We seek the thickness of a film with (100) faces for which the ionisation energy of Al2B3As5 (C2) equals 4.898 eV within 0.008 eV. The calculations are done with HSE06@PBE using GPAW. The crystal structures were relaxed beforehand with r2SCAN. Runs were possible only at the settings 4.1, 8.2, 12.4 and 16.5 Å.

The starting point is 4.1 Å. It gives 4.758 eV.

Since the first setting lies at one end of the range, a result that is too low leaves only one side open. The search moves to 8.2 Å. This run gives 4.873 eV.

The target has not yet been reached in this direction. We go on to 16.5 Å. The result is 4.921 eV.

The results at 8.2 Å and 16.5 Å bracket the target. So 12.4 Å, which lies in between, is tried next. The result is 4.898 eV.

The result is within the tolerance. No further runs are needed.